# Finding the pressure that gives GaCu2Ir (Heusler) a chosen Fermi velocity

Calculations with TPSS in VASP 6.6.1 seek the pressure at which the Fermi velocity of GaCu2Ir (Heusler) equals 7.24 ×10⁵ m/s, within 0.02 ×10⁵ m/s. Before the calculations, all structures were relaxed with PBEsol. Calculations are available only at 0, 5, 10, 15 and 20 GPa.

At 0 GPa, the first result is 6.91 ×10⁵ m/s. A result that is too low at an extreme setting leaves settings on one side only. The search therefore continued with 10 GPa. This run gave 7.14 ×10⁵ m/s. A straight line through the last two runs reaches the target at about 14.3 GPa. The nearest available setting is 15 GPa. It gives 7.24 ×10⁵ m/s. The result lies within the tolerance. No further runs were needed.

The table below lists all runs described above, in the order in which they were made.

```
pressure (GPa)	mean Fermi velocity (×10⁵ m/s)
0	6.91
10	7.14
15	7.24
```